### Searching crystals that contain germanium for a target minimum direct gap

We search 8 crystals that contain germanium for a minimum direct gap of 2.70 eV, with a tolerance of 0.10 eV. Candidates are calculated one by one using LDA in Quantum ESPRESSO. For each candidate the formation energy is already known from previous calculations, as shown below.

```
candidate        formation energy (eV/atom)
HfGeO4 (I-4m2)                       −2.857
SiGe (wurtzite)                       0.025
Hf5GeN8 (Pm)                         −1.547
Zn2GeS4 (I-42m)                      −0.685
Mg2TiGeO6 (R3)                       −2.904
Si2Ge3Sn (Imm2)                       0.041
Ge5SnN8 (R-3m)                       −0.237
HfTiGeO6 (P3m1)                      −2.811
```

The search is guided by earlier results for crystals that contain germanium: where the formation energy is higher, the minimum direct gap is mostly smaller.

First we calculate Si2Ge3Sn: the minimum direct gap is 0.49 eV. Since the value is below the target, the next choice is HfGeO4, whose formation energy is lower at −2.857 eV/atom. The result is 3.59 eV. The result exceeds the target. We pick a crystal with a higher formation energy, Hf5GeN8 at −1.547 eV/atom, and obtain 1.40 eV. The value is too low. HfTiGeO6, with a lower formation energy of −2.811 eV/atom, comes next and gives 1.56 eV. This search ends after four runs with no match for the target of 2.70 eV. By the search rule, the formation energy of the wanted crystal should lie between −2.857 eV/atom and −2.811 eV/atom. No candidate left on the list has a formation energy there. The best result so far was that of HfGeO4, at 3.59 eV.